Tuning the band gap of BaZrHfPbO6 (Pmmm) by biaxial strain in the (001) plane

The band gap of BaZrHfPbO6 (Pmmm) should come to 3.17 eV, within 0.02 eV. I search over the biaxial strain in the (001) plane, with PBE in VASP. Before computing the values, I relaxed the structures with PBEsol. Only -1.5, 0, +1.5 and +3 % can be computed, so I stay with those.

I begin with 0 % and get 3.46 eV.

That is above the target. I cannot yet tell the direction, so I run +1.5 % as well. Result: 3.34 eV.

Drawing a straight line through the last two results, I expect the target at about +3.6 %. At +3 %, the nearest setting, the result is 3.18 eV.

This result is within the tolerance, so no further runs are needed.